# SrFeCO2 (P4/mmm): finding the right strain along [001] under uniaxial stress for a target volume per atom

What strain along [001] under uniaxial stress puts the volume per atom of SrFeCO2 (P4/mmm) at 11.150 Å³? Within 0.020 Å³ is good enough. We try settings one by one with PBEsol in GPAW. We can't pick any setting we like. We can run at -4.5, -3, -1.5 and 0 %, and only there.

At -3 %, the result is 11.281 Å³. That's our starting point. Right now we are too high. Here is the physics: stretching a crystal usually gives it more volume. That points to -4.5 %. The result is 11.162 Å³. This one is within the tolerance. So we are finished. It took two runs.